Using PBEsol in VASP, I calculate the volume per atom of 10 crystals that contain aluminium one by one until one comes to 16.0 Å³, within 0.5 Å³.

The mean atomic mass is known for all candidates. The table below shows it.

\begin{tabular}{lr}
\hline
candidate & mean atomic mass (u) \\
\hline
Al7InAs8 (P-3m1) & 56.4 \\
Sc5AlN6 (Cm) & 28.0 \\
VAlMoGe3 (Cm) & 65.3 \\
Al5In3Bi2Sb4P2 (Cm) & 90.4 \\
Mn12AlGa3 (Im-3m) & 56.0 \\
Al2TlAsC (P4mm) & 69.1 \\
Al2SbAsP2 (P3m1) & 52.1 \\
Al2NiS4 (C2/m) & 34.4 \\
Sc3AlN4 (P2\_1/m) & 27.2 \\
Al4In3As4P3 (R3m) & 60.4 \\
\hline
\end{tabular}

Earlier results for crystals that contain aluminium show that those with a higher mean atomic mass mostly have a larger volume per atom. I use this to choose the next candidate. I begin the search with Sc3AlN4 and obtain 10.5 Å³. Too low. The next candidate should have a higher mean atomic mass, so I pick Al2NiS4 (34.4 u), which gives 15.9 Å³. This is the crystal I was after, which ends the search.